Using the unnamed code with PBE, runs at several settings were made to find the pressure at which the minimum direct gap of SnSiO4 (Cmmm) is 1.93 eV, within 0.02 eV. Only the settings 0, 2, 4 and 8 GPa were available for the runs.

At 0 GPa, the first calculation gives 1.83 eV. A value below the target was obtained in the first run, which used a setting at one end of the range. The search is therefore continued on the one remaining side, with 2 GPa. The result is 1.94 eV. As this falls within the allowed deviation from 1.93 eV, the search stopped here, having taken two runs in total.